At which strain along the line at right angles to a shortest lattice vector under uniaxial stress does the band gap of MoO3 (single layer) come to 2.02 eV, to within 0.02 eV? Calculations with PBE in Quantum ESPRESSO 7.5 are used to answer this. Calculations are available only at the following settings: -1, -0.5, +0.5 and +1 %.

A first calculation at +1 % returns 2.11 eV. At the extreme setting used first, the value was too high. This leaves only the settings on one side to be tried. The run at +0.5 % gives 2.02 eV. This lies within the tolerance around the target of 2.02 eV, and the search ends after two runs.